**Which of the crystals that contain lanthanum meets a target elastic constant C11?**

Among 13 crystals that contain lanthanum, we seek one with an elastic constant C11 of 121 GPa to within 7 GPa, calculating the elastic constant C11 with SevenNet-0 in SevenNet for one candidate at a time. Previously computed values of the formation energy are collected for all candidates in the following table.

| candidate | formation energy (eV/atom) |
|---|---|
| LaNbInC (P6_3mc) | -0.333 |
| La6ZnInC2 (P4/mmm) | -0.275 |
| LaLuY2O6 (P3m1) | -3.507 |
| Li3LaAsP (P3m1) | -1.020 |
| LaLuCO (R3m) | -1.659 |
| LaTaSn2O6 (R-3) | -2.322 |
| LaAs (rock salt) | -1.572 |
| LaLu2AlO6 (R3) | -3.360 |
| LaAlO3 (R-3c) | -3.344 |
| LaErAsP (R3m) | -1.559 |
| LaYTi2Se6 (Fm-3m) | -1.203 |
| La2ScTiO6 (P4/mmm) | -3.299 |
| La4BiSb (I4mm) | -0.834 |

Previous results for crystals that contain lanthanum reveal an inverse correlation: those with a higher formation energy mostly exhibit a lower elastic constant C11. This informs the order of evaluation.

The initial calculation, for LaYTi2Se6, returns an elastic constant C11 of 106 GPa.

As this falls short of the target, a crystal with a lower formation energy is chosen next: LaErAsP, with -1.559 eV/atom, which gives 118 GPa.

As this matches the target within the tolerance, the crystal sought has been found and the search terminates.